# Searching crystals that contain cadmium for a target band gap

The target is a band gap of 1.252 eV with a tolerance of 0.060 eV, among 11 crystals that contain cadmium. Calculations use WC in SIESTA, one candidate at a time. The geometries come from a prior relaxation with r2SCAN. The table lists the known mean atomic mass of every candidate.

| candidate | mean atomic mass (u) |
|---|---|
| Mg2ZnCd3S6 (P2/m) | 54 |
| MgCd2S3 (Pmn2_1) | 58 |
| LaCdPO (R-3m) | 75 |
| Cd3Pb3Te5S (Pmmm) | 136 |
| Zn2Cd3Se5 (R3m) | 86 |
| Mg2Cd6Se5S3 (Cm) | 76 |
| Cd5Te3Se2 (Cm) | 110 |
| Cd3HgSe4 (R-3m) | 107 |
| Cd2SnPb2Te5 (R3m) | 140 |
| CdHg2SnTe4 (Pmmm) | 143 |
| HfCdO3 (I4/mcm) | 68 |

Earlier results for crystals that contain cadmium show that those with a higher mean atomic mass mostly have a smaller band gap. This guides the choice.

We begin with Cd3Pb3Te5S. Its band gap comes out as 0.000 eV.

Since the value falls short of the target, we pick HfCdO3, with a lower mean atomic mass of 68 u. Its result is 1.210 eV.

This crystal is the one that was looked for, so the search ends after two runs.